Searching films with (001) faces for a given surface energy

Among 11 films with (001) faces we look for a crystal whose surface energy is 1.962 J/m² to within 0.060 J/m². Each candidate is calculated separately with rigid-ion Morse, using LAMMPS 22 Jul 2025.

Earlier calculations have already determined the mean nearest-neighbour distance of each candidate. These values are listed here.

| candidate | crystal structure | film | mean nearest-neighbour distance (Å) |
|---|---|---|---|
| Al2O3(001) | C2/m | 5.5 Å | 1.700 |
| ZrSiO4(001) | I4_1/a | 8.0 Å | 1.717 |
| SrSnO3(001) | Pnma | 8.7 Å | 2.098 |
| MgZn2O3(001) | Immm | 13.5 Å | 2.051 |
| Ge2SnO6(001) | C2/c | 5.3 Å | 1.794 |
| Ba2SnO4(001) | I4/mmm | 6.7 Å | 2.296 |
| MgTiO3(001) | C2/m | 11.8 Å | 1.886 |
| Al4SiO8(001) | C2/m | 22.3 Å | 1.726 |
| ZrGeO4(001) | I4_1/a | 10.5 Å | 1.822 |
| SrO(001) | rock salt | 15.6 Å | 2.573 |
| Al4GeO8(001) | C2/m | 7.6 Å | 1.751 |

For films with (001) faces, earlier results suggest that a larger mean nearest-neighbour distance usually comes with a lower surface energy, so the choice follows that trend.

For Ge2SnO6(001), chosen first, the result is 1.715 J/m². Since the value falls short of the target, we turn to a crystal with a smaller mean nearest-neighbour distance, Al2O3(001) (1.700 Å). Its result is 1.908 J/m². Since this value is within the tolerance of the target, the crystal is the one sought, found after two runs.